**Transverse speed of sound screening of crystals that contain magnesium**

Among 13 crystals that contain magnesium, we look for one whose transverse speed of sound equals 1.7 km/s within 0.1 km/s. The unnamed code calculates the transverse speed of sound at the LDA level for one candidate at a time.

The table below lists the known mean atomic mass of each candidate.

```
candidate,structure,mean atomic mass (u)
MgZnAl4O8,F-43m,23.26
MgO,wurtzite,20.15
Mg2SiGeAs4,I-4,56.13
Mg6TeSe3S2,P3m1,47.87
Mg2Ge,antifluorite,40.41
MgIn2O4,spinel,45.42
MgTe,zinc blende,75.95
Mg2Sn,antifluorite,55.77
Mg5CdTe6,C2,83.29
MgSiO3,R-3,20.08
MgGeO3,R-3,28.99
Mg2Si,antifluorite,25.56
Mg2HgSeS2,Cm,65.38
```

Among crystals that contain magnesium, those with a higher mean atomic mass mostly have a lower transverse speed of sound, according to earlier results. We use this to choose the next candidate. The first calculation, for MgZnAl4O8, returns a transverse speed of sound of 5.0 km/s. Too high. The next choice is MgTe, with a higher mean atomic mass of 75.95 u, and it returns 1.8 km/s. That value meets the target, which identifies this crystal and ends the search.